## Electronic permittivity of SrTiO3 (cubic perovskite) as a function of biaxial strain in the (001) plane

The biaxial strain in the (001) plane at which SrTiO3 (cubic perovskite) has an electronic permittivity of 6.345 (tolerance 0.004) is determined from a series of PBEsol calculations with Quantum ESPRESSO. Calculations are available only at 0, +1, +2 and +3 %.

An initial calculation at +2 % gives 6.319. Too low, and with a single point the direction is undetermined. A second run at +3 % yields 6.347. This meets the target within the tolerance. No further runs were made.